This section looks for an elastic constant C33 of 251.65 GPa among 11 crystals that contain oxygen, with a tolerance of 7.00 GPa. Calculations use PBE in the unnamed plane-wave code and are done one by one. For each candidate, the volume per atom from earlier calculations is shown in the table.

| candidate | structure | volume per atom (Å³) |
|---|---|---|
| TaNbAl2Pb4O12 | I4/mmm | 12.5 |
| LaAl2GaO6 | R3 | 10.7 |
| Li2NbVO6 | R-3 | 10.1 |
| Ba2TiPbO6 | P4mm | 14.9 |
| Li2ZnSeO | P4/mmm | 12.9 |
| SiO2 | P3_121 | 13.4 |
| Zn4SiGeO8 | I-4 | 12.2 |
| CsTe2O6 | R-3m | 16.4 |
| ScAlGa2O6 | R3 | 10.1 |
| MgTiO3 | R-3 | 10.5 |
| MgHfO3 | P4/mbm | 12.5 |

Earlier data on crystals that contain oxygen show a trend. A larger volume per atom mostly comes with a lower elastic constant C33.

The first candidate is Li2ZnSeO. Its elastic constant C33 comes out at 146.90 GPa.

This is too low. A crystal with a smaller volume per atom is next: MgTiO3, with 10.5 Å³. It gives 255.04 GPa.

This meets the target of 251.65 GPa. The search ends here.